Target: a change in volume per atom of 4.2 %, within 0.2 %. The candidates are 11 point defects in crystals that contain carbon. We run PBEsol calculations in VASP, one crystal after another. Earlier calculations cover the distance to the site's neighbours of each candidate. The values are collected in this table.

```
candidate    crystal structure                      defect  mean distance to neighbours (Å)
Ti4CN                     Cmmm  Sn-doped, cell of 24 atoms                            2.321
Si4C                     I-4m2                     2.5% Sb                            2.480
NbC                  rock salt   O-doped, cell of 32 atoms                            2.361
NbSiC2                    P3m1  Sb-doped, cell of 32 atoms                            2.136
Zr3HfC3N                   R3m  Na-doped, cell of 32 atoms                            2.397
TaNbCN                    P3m1  Se-doped, cell of 36 atoms                            2.410
LiCSN                   P6_3mc  Zn-doped, cell of 32 atoms                            2.060
Zr4CN3                    P2/m  Se-doped, cell of 32 atoms                            2.517
Ta5NbC6                   P2/m                     8.33% P                            2.423
Hf3Ta3BC5                   Cm                    16.7% Ti                            2.233
Ti3Ta3Al2C4               P3m1                     16.7% V                            2.024
```

Among point defects in crystals that contain carbon, a larger distance to the site's neighbours mostly goes with a larger change in volume per atom. This comes from earlier results. It helps us pick the next candidate.

First up is Se-doped TaNbCN, with a change in volume per atom of 3.4 %.

Too low. We move to a larger distance to the site's neighbours and try Si4C with 2.5% Sb (2.480 Å). The result is 1.2 %.

Against expectation, Si4C with 2.5% Sb lands further from the target. Other factors besides the distance to the site's neighbours play a role. Since the value is too low, we look for a larger distance to the site's neighbours. Se-doped Zr4CN3 has 2.517 Å. It gives 4.2 %.

This crystal matches the target within the tolerance. The search is done.